### Selecting lead-doped crystals by their change in volume per atom

Calculations with MACE-MPA-0 in MACE were used to find which of 16 lead-doped crystals has a change in volume per atom of 2.165 %, within 0.200 %. We calculated one candidate at a time.

The distance to the site's neighbours of each candidate is known from earlier calculations and is listed below.

| candidate | crystal structure | defect | mean distance to neighbours (Å) |
|---|---|---|---|
| AlGaSbP | R3m | Pb-doped, cell of 28 atoms | 2.800 |
| AlGaB4N6 | P3m1 | Pb-doped, cell of 48 atoms | 2.069 |
| AlGa2N3 | Cmc2_1 | Pb-doped, cell of 24 atoms | 2.181 |
| WMoSi3Ge | P4mm | Pb-doped, cell of 24 atoms | 2.818 |
| MgCu2Sn | P6_3/mmc | Pb-doped, cell of 24 atoms | 3.033 |
| Al3In | I4/mmm | Pb-doped, cell of 36 atoms | 3.063 |
| GaCd2CuSe4 | I-42m | Pb-doped, cell of 32 atoms | 2.854 |
| GaAgSe2 | I-42d | Pb-doped, cell of 32 atoms | 2.950 |
| HfTiBN | R3m | Pb-doped, cell of 28 atoms | 2.457 |
| TiTaO4 | I4_1md | Pb-doped, cell of 36 atoms | 2.404 |
| AlSb | wurtzite | Pb-doped, cell of 36 atoms | 2.918 |
| Nb3Bi | Pm-3n | Pb-doped, cell of 32 atoms | 3.014 |
| Sc2CdS4 | I-4 | Pb-doped, cell of 35 atoms | 2.760 |
| AlIn4Sb5 | Cm | Pb-doped, cell of 30 atoms | 2.983 |
| Al3InP4 | P-4m2 | Pb-doped, cell of 32 atoms | 2.672 |
| AlGaSbAs | Pmm2 | Pb-doped, cell of 32 atoms | 2.831 |

In earlier results for lead-doped crystals, crystals whose distance to the site's neighbours is larger mostly have a smaller change in volume per atom. We rely on this trend when selecting candidates. Pb-doped TiTaO4 was calculated first and gave a change in volume per atom of 4.829 %. The last result exceeded the target. We therefore moved to a larger distance to the site's neighbours and calculated Pb-doped AlSb (2.918 Å), obtaining 1.648 %. The last two results define a straight line that reaches the target at a distance to the site's neighbours of about 2.834 Å. The nearest remaining candidate, Pb-doped AlGaSbAs with 2.831 Å, gave 2.141 %. It is therefore the crystal that was looked for. The search required three runs.